### A target maximum gap near the Fermi level among point defects in crystals that contain germanium

Which of 10 point defects in crystals that contain germanium has a maximum gap near the Fermi level of 1.52 eV, within 0.06 eV, is settled here by calculating the candidates one after another with r2SCAN in VASP.

The table below lists the distance to the site's neighbours of each candidate, taken from earlier calculations.

```
candidate  crystal structure                      defect  mean distance to neighbours (Å)
Si9Ge                    R3m  As-doped, cell of 40 atoms                            2.435
GePbTeS                  R3m                    14.3% As                            2.569
Si3Ge3N8                Imm2  Bi-doped, cell of 28 atoms                            2.107
Mg2Ge           antifluorite  Bi-doped, cell of 48 atoms                            2.908
BaScGeH                P-6m2  Sr-doped, cell of 32 atoms                            2.634
SiGeSn2O8               Cmmm  Sb-doped, cell of 48 atoms                            2.041
Si2GeSn                P-4m2  Al-doped, cell of 32 atoms                            2.547
Si3Ge5Sn2                 Cm   B-doped, cell of 30 atoms                            2.140
GeAs                       –             16.7% Al, sheet                            2.514
HfGeO4                I4_1/a   P-doped, cell of 24 atoms                            2.194
```

The choice of the next candidate draws on earlier results for point defects in crystals that contain germanium: there, a larger distance to the site's neighbours mostly accompanies a smaller maximum gap near the Fermi level. The first candidate is P-doped HfGeO4, with a maximum gap near the Fermi level of 1.78 eV. The result is too high, so the next candidate should have a larger distance to the site's neighbours: GeAs with 16.7% Al, at 2.514 Å, which gives 1.54 eV. With this result inside the tolerance, the search among crystals ends after two runs.